For Pb3O4 (P4_2/mbc), we search for the strain along [100] under uniaxial stress that gives a uniaxial stress of -0.273 GPa, within 0.010 GPa. Each run uses PET-OMAD-S in UPET. Only -2, -1, +1 and +2 % are available as settings for the runs.

Starting at +1 %, we obtain 0.192 GPa. The current value is too high. Physics tells us that more stretching needs more tensile stress. On that basis we pick -2 % next and get -0.267 GPa. The result falls within the tolerance, and we stop after two runs.